Here the target is a lattice parameter c of 17.5243 Å for H11C19 (P2_1/c), within 0.0300 Å, and the quantity we vary is the pressure. Calculations are done with r2SCAN+D3(BJ) in the unnamed plane-wave code. Keep in mind that calculations are available only at 0, 0.5, 1 and 2 GPa, so the answer has to be one of these settings.

We start at 0.5 GPa and obtain 17.9406 Å.
So far the result is too high. Recall that pressure usually shortens the lattice parameters. Following that, we try 1 GPa next and obtain 17.7898 Å.
A linear estimate from the last two points puts the target near 1.88 GPa. We take the closest setting, 2 GPa, and obtain 17.5447 Å.
The target is met within the tolerance, and the search is complete.